Goal: among 11 bismuth-doped crystals, find one whose substitution energy is 1.20 eV, allowing 0.09 eV either way. We run r2SCAN+D3(BJ) in VASP 6.6.1 for one candidate at a time. Earlier calculations give the change in volume per atom for each candidate:

| candidate | crystal structure | defect | change in volume (%) |
|---|---|---|---|
| NbMo3S8 | Pmm2 | Bi-doped, cell of 24 atoms | 5.56 |
| HfTiSe4 | P-3m1 | Bi-doped, cell of 24 atoms | 1.32 |
| PtTeS | P-3m1 | Bi-doped, cell of 24 atoms | 0.44 |
| Sb2Te2Se | R-3m | Bi-doped, cell of 35 atoms | 0.50 |
| TaSe2 | R3m | Bi-doped, cell of 24 atoms | 0.92 |
| PtSnSe2S2 | P3m1 | Bi-doped, cell of 36 atoms | 0.62 |
| Ta2W2TeS7 | P3m1 | Bi-doped, cell of 36 atoms | 0.50 |
| GeSn2Se6 | P-3m1 | Bi-doped, cell of 36 atoms | 0.95 |
| TaNbW2Se8 | Pmm2 | Bi-doped, cell of 24 atoms | 1.09 |
| GaInTeSe | R3m | Bi-doped, cell of 28 atoms | -0.41 |
| HfTaSnSe6 | P3m1 | Bi-doped, cell of 36 atoms | 1.10 |

Earlier results for bismuth-doped crystals show that those with a larger change in volume per atom mostly have a higher substitution energy. We use that to pick the next candidate.

Our first calculation is for Bi-doped NbMo3S8. The result is 5.85 eV. Too high, so the next candidate should have a smaller change in volume per atom. We take Bi-doped HfTaSnSe6 (1.10 %) and get 1.19 eV. This is close enough to the target of 1.20 eV, so the search ends with this crystal after two runs.